### Finding a crystal with a target formation energy among crystals of space group Pmm2

We searched 10 crystals of space group Pmm2 for one with a formation energy of -2.0634 eV/atom, to within 0.1000 eV/atom. Candidates were calculated one after the other with PBEsol in the unnamed code. We list below the mean atomic mass of all candidates, which is known beforehand.

```
candidate    mean atomic mass (u)
Ti3MoSi4                    43.99
Ca2ZrSnO6                   38.61
Ti3WSi4                     54.97
Ti3NbSi4                    43.61
TiTaMo2Si4                  66.63
Zr4Ti3SnO16                 36.80
TiTaW2Si4                   88.60
Cu3Ag3Sn2                   93.96
Ti3TaSi4                    54.61
TiTaV2Si4                   55.38
```

Earlier results for crystals of space group Pmm2 show that those with a higher mean atomic mass mostly have a higher formation energy. We use this to guide the choice of candidates.

1. We started with TiTaV2Si4, which gives -0.4294 eV/atom.
2. The value lies above the target. A crystal with a lower mean atomic mass is therefore next: Zr4Ti3SnO16, whose mean atomic mass is 36.80 u. It gives -3.0596 eV/atom.
3. From the last two results, a straight line suggests a mean atomic mass of about 43.84 u. The nearest candidate still available is Ti3MoSi4, with 43.99 u, and its result is -0.5131 eV/atom.
4. Fitting a straight line to the last two results gives a mean atomic mass of about 39.61 u for the target. The next candidate is Ca2ZrSnO6 (38.61 u), the nearest one remaining, which gives -2.7273 eV/atom.
5. The linear estimate based on the last two results is a mean atomic mass of about 40.22 u. We therefore calculated Ti3NbSi4, whose mean atomic mass of 43.61 u is the closest among those left, and obtained -0.5325 eV/atom.

Taken together, the results so far and the rule that guided the search place the wanted crystal at a mean atomic mass between 38.61 u and 43.61 u. None of the candidates not yet computed falls within this interval, so the search ends here. The closest result was obtained for Ca2ZrSnO6, at -2.7273 eV/atom.